The question is which of 10 crystals that contain calcium reaches a formation energy of -0.484 eV/atom, to within 0.090 eV/atom. Each candidate is calculated separately with SevenNet-0, using SevenNet 0.13.0.

Each candidate's volume per atom is known from earlier calculations. The values are:

| candidate | volume per atom (Å³) |
|---|---|
| CaTa4Sn3O14 (R-3m) | 13.857 |
| CaZn2CdO4 (Pm) | 14.434 |
| SrCa2Ti3O9 (Amm2) | 12.038 |
| Ca2TiRuO6 (Fm-3m) | 11.948 |
| CaH2Se3CCl (C2/m) | 21.117 |
| SrCaHf2O6 (Pmm2) | 14.123 |
| CaSnO3 (R-3) | 13.858 |
| Ca2SbPO6 (Fm-3m) | 12.484 |
| CaMnCoP2 (I-4m2) | 14.461 |
| Ca2TiBiO6 (Fm-3m) | 13.965 |

Earlier results for crystals that contain calcium show that those with a larger volume per atom mostly have a higher formation energy. This rule guides the choice of the next candidate.

We start with Ca2TiBiO6, which gives -2.286 eV/atom. The result is below the target. The next choice is a crystal with a larger volume per atom: CaH2Se3CCl, at 21.117 Å³. It gives -0.530 eV/atom. This result is within the tolerance, so this is the crystal being sought.